Target: a density of 7.395 g/cm³, tolerance 0.400 g/cm³, among 8 crystals of two elements. The calculations use SOGGA11 in VASP 6.6.1 and treat one candidate at a time.

The mean atomic mass of every candidate is already known:

| candidate | mean atomic mass (u) |
|---|---|
| TaMo7 (P4/mmm) | 106.6 |
| Co3Pt2 (P-3m1) | 113.4 |
| VMo7 (P4/mmm) | 90.3 |
| Si2C (I4_1/amd) | 22.7 |
| NbAs (I4_1md) | 83.9 |
| HfN (rock salt) | 96.2 |
| Si2Ge (I4_1/amd) | 42.9 |
| GeSn (zinc blende) | 95.7 |

For crystals of two elements, earlier results link a higher mean atomic mass to a higher density in most cases. The search uses this to pick candidates.

The candidate Co3Pt2 goes first and gives 14.184 g/cm³.

The result exceeds the target. We move to a lower mean atomic mass and pick Si2Ge (42.9 u), which gives 3.437 g/cm³.

That is too low, so the next candidate has a higher mean atomic mass: NbAs, at 83.9 u. It gives 7.847 g/cm³.

The search ends without a match. The results so far and the search rule place the wanted crystal at a mean atomic mass between 42.9 u and 83.9 u, but no untried candidate falls in that range. The closest result is that of NbAs, at 7.847 g/cm³.